Task: find the biaxial strain in the (001) plane at which Sr2Sb2S3O2 (C2/m) has a mean nearest-neighbour distance of 2.314 Å, give or take 0.002 Å. Each run uses PBEsol in the unnamed code. Bear in mind that the runs are limited to -2.4, -1.2, 0, +1.2 and +2.4 %.

We start at 0 %. The result is 2.322 Å. The result so far is too high. Physics gives a guide here: stretching a crystal usually moves its atoms apart. Following it, we choose −2.4 % and obtain 2.305 Å. On a straight line through the last two results, the target lies at about −1.1 %. At −1.2 %, the nearest available setting, we get 2.313 Å. That lies within the tolerance. The search is complete after three runs.

Here are all the runs from this section, listed in the order they were made.

| strain (%) | mean nearest-neighbour distance (Å) |
|---|---|
| 0 | 2.322 |
| −2.4 | 2.305 |
| −1.2 | 2.313 |